Which of 14 crystals of three elements has a maximum zone-centre phonon frequency without LO shift of 567.9 cm⁻¹, to within 30.0 cm⁻¹? To find out, the maximum zone-centre phonon frequency without LO shift is calculated for one candidate at a time with MACE-MPA-0 in MACE 0.3.16. The mean atomic mass of each candidate is already known, and is listed below.

```
candidate  structure  mean atomic mass (u)
Fe3GeSn          R3m                 71.78
Ge2CO6            C2                 28.14
YNbO4           P2/c                 40.97
TaAlCo2       P4/mmm                 81.45
InAuO         P4_222                109.26
Sc4AlN5         I4/m                 27.68
CoIrGe      P6_3/mmc                107.93
SrNb3C6          R3m                 43.84
HfCrC           Pnma                 80.83
ScBiO3          R-3c                 60.39
TaNbB2          R-3m                 73.87
ZrGeO4          R-3m                 37.98
BaCa2Sb2      Cmc2_1                 92.20
AlCuPt          Fmmm                 95.20
```

For crystals of three elements, past results indicate that the mean atomic mass and the maximum zone-centre phonon frequency without LO shift tend to move in opposite directions. A higher mean atomic mass therefore points to a lower maximum zone-centre phonon frequency without LO shift, which informs the next choice.

We start with AlCuPt, which gives 347.5 cm⁻¹. Since the value is below the target, a crystal with a lower mean atomic mass comes next. Fe3GeSn, whose mean atomic mass is 71.78 u, yields 225.5 cm⁻¹. The result for Fe3GeSn is further from the target than before, against the rule of thumb, which means the mean atomic mass does not tell the whole story. The search goes on regardless. Since the value is below the target, a crystal with a lower mean atomic mass comes next. ZrGeO4, whose mean atomic mass is 37.98 u, yields 556.9 cm⁻¹. With that result, the search has found its crystal, after three runs.